# The pressure at which Zn4SeS3 (P3m1) reaches a given band gap

The runs below search for the pressure that gives Zn4SeS3 (P3m1) a band gap of 1.768 eV, allowing 0.010 eV either way. They were done with PBEsol in VASP. Calculations exist at 0, 1.5, 3 and 4.5 GPa. Settings in between were not run.

The first setting tried is 0 GPa, and the result is 1.556 eV. The search started at one end of the available settings. That first value is too low, so the remaining candidates all lie on one side, and 3 GPa comes next. Its result is 1.700 eV.

Drawing a straight line through the last two results puts the target near 4.4 GPa. The closest setting that can be used is 4.5 GPa, and it gives 1.765 eV. Since this falls within the tolerance, the search is complete.